Here the target is a density of 13.8 g/cm³, within 0.4 g/cm³. There are 14 crystals that contain nitrogen to choose from. We work through them one at a time with PBE in the unnamed plane-wave code.

The known values of mean atomic mass for the candidates are as follows.

| candidate | structure | mean atomic mass (u) |
|---|---|---|
| Ta5NbCN2 | P1 | 115.3 |
| ZrWN2O2 | Cm | 55.8 |
| VWN2 | P4/mmm | 65.7 |
| GaIn2B3P3N3 | P31m | 38.9 |
| Zr2Hf2NbVN6 | P3m1 | 63.9 |
| Sc2Fe2N3Cl3 | P-6m2 | 35.0 |
| TaNbN2 | Pc | 75.5 |
| ZrSi4GeN8 | Pm | 27.7 |
| CaAg2IN | P4/mmm | 79.3 |
| AlIn4Sb3N2 | R3m | 88.0 |
| Y2GaN3 | P3m1 | 48.3 |
| ZrSi2N4 | I-42d | 29.1 |
| Zr6CN3 | R3 | 60.1 |
| TaW2MoCN3 | P3m1 | 87.3 |

For crystals that contain nitrogen, earlier results link mean atomic mass and density. Where the mean atomic mass is higher, the density is mostly higher too. That steers the search.

We begin with ZrSi4GeN8. It gives 3.8 g/cm³. A higher mean atomic mass should bring the value up. So we try AlIn4Sb3N2, at 88.0 u. The result is 5.6 g/cm³. That is too low. So we pick a crystal with a higher mean atomic mass: Ta5NbCN2, whose mean atomic mass is 115.3 u. It gives 14.1 g/cm³. This is the crystal we were looking for.